**Search over pressure for a target mean nearest-neighbour distance in BaSe (rock salt)**

The objective was a mean nearest-neighbour distance of 3.254 Å (tolerance 0.004 Å) for BaSe (rock salt), adjusted through the pressure. Runs were done in Quantum ESPRESSO 7.5 with PBEsol. Only the settings 0, 1, 2 and 4 GPa were available for runs.

The search started at 4 GPa, which gave 3.190 Å.

It was known that pressure usually brings the atoms closer together. As the current value was too low, the search moved to 1 GPa, which gave 3.253 Å. The result met the target of 3.254 Å within the tolerance, so no further runs were made.